**Finding a target Young's modulus within crystals of space group Pmmm**

Among 16 crystals of space group Pmmm, I search for a Young's modulus of 261.9 GPa within 8.0 GPa, using PET-OMat-S in UPET for one candidate after another. I list below the mean nearest-neighbour distance of each candidate, as known from earlier calculations.

| candidate | mean nearest-neighbour distance (Å) |
|---|---|
| AlFeNiIr | 2.5804 |
| Mn2Al4GaNi | 2.6136 |
| CsCdI2Cl | 3.0907 |
| CoCuAgPt | 2.6406 |
| AlCoNiIr | 2.5745 |
| Mn2FeNi12Pd | 2.4941 |
| MnCoPd2 | 2.6793 |
| ZrHfMo2O8 | 2.1817 |
| Al4NiCu2Ru | 2.5482 |
| Fe2Ni3Ru3 | 2.5617 |
| Fe3CoNi8 | 2.4802 |
| LiLaCdP2 | 2.6494 |
| AlCuIr | 2.5153 |
| FeCoPt2 | 2.6365 |
| Nd2Zn3Tl3 | 3.1643 |
| FeCoCuPd | 2.5454 |

I chose candidates with this in mind: among crystals of space group Pmmm, earlier results show that the Young's modulus is mostly lower where the mean nearest-neighbour distance is larger.

1. The first candidate is FeCoPt2, with a Young's modulus of 235.9 GPa.
2. The last result falls short, so I turn to Fe2Ni3Ru3, whose mean nearest-neighbour distance of 2.5617 Å is smaller. This gives 257.8 GPa.

So this crystal is the one I was looking for, found after two runs.